Among 11 crystals of space group I-4m2, we looked for one with a formation energy of -1.91 eV/atom, within 0.10 eV/atom. The formation energy was calculated with PBEsol in VASP 6.6.1, candidate by candidate. Each candidate had a mean nearest-neighbour distance from previous calculations. These values are listed below.

| candidate | mean nearest-neighbour distance (Å) |
|---|---|
| Ga2InBi2As | 2.66 |
| Si2BiSbO8 | 1.75 |
| SrVNiAs2 | 2.57 |
| TiMoN | 2.06 |
| SiSn2PbO8 | 1.88 |
| Al3GaIn4Sb8 | 2.71 |
| Mo3Ge5Sn2 | 2.51 |
| GaIn2Bi3 | 2.83 |
| SrCuPdGe2 | 2.65 |
| YTaSi2O8 | 1.72 |
| NbCrO4 | 1.97 |

Among crystals of space group I-4m2, a larger mean nearest-neighbour distance had mostly gone with a higher formation energy in earlier results. We used this to choose.

The search began with SrVNiAs2, which gave -0.72 eV/atom. That was too high. So a crystal with a smaller mean nearest-neighbour distance came next: TiMoN, with 2.06 Å. It gave -0.97 eV/atom. Too high. The next candidate needed a smaller mean nearest-neighbour distance. YTaSi2O8 had 1.72 Å and gave -3.07 eV/atom. From the last two results, a straight line pointed to a mean nearest-neighbour distance near 1.91 Å. We took SiSn2PbO8, whose mean nearest-neighbour distance was 1.88 Å. It gave -1.57 eV/atom. A straight line through the last two results put the target at a mean nearest-neighbour distance of about 1.84 Å. Of the crystals left, Si2BiSbO8 came nearest, with 1.75 Å. It gave -1.94 eV/atom. This was the one. It met the target of -1.91 eV/atom, and the search ended after five runs.